For ScMn2CuS4 (P4/mmm), the pressure is sought at which the maximum atomic spin moment equals 1.214 μB to within 0.010 μB. Each run uses PBE in VASP. The available settings are limited to 0, 2, 4 and 8 GPa.

The first run, at 0 GPa, gives 1.331 μB. Settings on only one side remain after the first run, at an extreme setting, returned a value that is too high. Running 2 GPa next gives 1.266 μB. Drawing a straight line through the last two results gives about 3.6 GPa for the target. We use 4 GPa, the nearest available setting, and obtain 1.211 μB. This run is within the tolerance, and the search concludes after three runs.